The task is to find the pressure that brings the volume per atom of ZnAlGaSe4 (I-4) to 22.6 Å³, within 0.1 Å³. Each run is a PBEsol calculation in the unnamed plane-wave code. Runs are available only at 0, 0.5, 1 and 2 GPa.

The search starts at 0 GPa, which gives 23.5 Å³. At this point the value is too high. A known fact helps here: pressure lowers the volume per atom. It points the search toward 1 GPa. The value for 1 GPa is 23.0 Å³.

A straight line through the last two runs reaches the target at about 1.80 GPa. The nearest available setting is 2 GPa. It gives 22.6 Å³. The result is close enough to 22.6 Å³. The search is complete after three runs.